Identifying, among crystals that contain sodium, a crystal with a given density

To find which of 11 crystals that contain sodium reaches a density of 3.45 g/cm³ to within 0.20 g/cm³, candidates were calculated in turn using MACE-MPA-0 as implemented in MACE.

Each candidate's mean atomic mass, which is known in advance, appears in the following table.

\begin{tabular}{lr}
\hline
candidate & mean atomic mass (u) \\
\hline
NaLiHf4Bi2O12 (Pm) & 68 \\
Na4GeO3 (Cc) & 27 \\
Na3SbSe4 (I-43m) & 63 \\
Na3Bi2PS6 (P-3m1) & 59 \\
NaTa2AgO6 (R3) & 59 \\
NaCuBrCl (R3m) & 50 \\
NaIn2 (I4/mmm) & 84 \\
NaLiMn2Te4 (Pm) & 81 \\
NaVS2 (C2/m) & 35 \\
NaFeF3 (Cmcm) & 27 \\
Na2TaBiO6 (P4/mmm) & 53 \\
\hline
\end{tabular}

Among crystals that contain sodium, a higher mean atomic mass has in earlier results mostly gone with a higher density, which served as a guide in choosing the next candidate.

The initial candidate, Na3Bi2PS6, has a calculated density of 4.33 g/cm³.

The result lies above the target, and the search moves to a lower mean atomic mass. For NaCuBrCl (50 u) the calculation yields 3.52 g/cm³.

Its result meets the target of 3.45 g/cm³ within the tolerance, which identifies it as the crystal sought.